# Finding a crystal with a set volume per atom among crystals of two elements

I have 13 crystals of two elements to choose from, and I want one with a volume per atom of 10.6 Å³ within 1.0 Å³. I compute the volume per atom for one candidate at a time, with r2SCAN+SOC in VASP 6.6.1.

The mean atomic mass of each candidate is already known and is listed below.

```
candidate    structure  mean atomic mass (u)
InSb       zinc blende                   118
SnSe2        CdI2 type                    92
ZnSe       zinc blende                    72
NaI          rock salt                    75
ZrO2          fluorite                    41
SnO             P4/nmm                    67
CdTe       zinc blende                   120
KBr          rock salt                    60
GaAs       zinc blende                    72
GaP        zinc blende                    50
CsBr         CsCl type                   106
PbTe         rock salt                   167
GaN        zinc blende                    42
```

Among crystals of two elements, earlier results show that a higher mean atomic mass mostly goes with a larger volume per atom. I let this guide which candidate to try.

First I calculated GaAs, and the volume per atom is 22.7 Å³. Above target, so the next candidate is GaN, with a lower mean atomic mass of 42 u. It gives 11.4 Å³. This is the crystal I was looking for, so the search ends after two runs.